We look for the biaxial strain in the (111) plane at which Ta (bcc) has a volume per atom of 18.471 Å³. A deviation of up to 0.020 Å³ is accepted. Each run is a GAM calculation with VASP 6.6.1. Runs are only possible at -0.5, 0, +0.5 and +1 %.

At 0 %, the first calculation gives 18.354 Å³. The search stands at a value that is too low. It is known that stretching a crystal usually gives it more volume. Following that, the next setting is +1 %. It gives 18.607 Å³.

From a linear estimate, the target lies at about +0.46 %. We pick +0.5 %, the nearest available setting, and get 18.480 Å³. That is close enough to 18.471 Å³. We stop after three runs.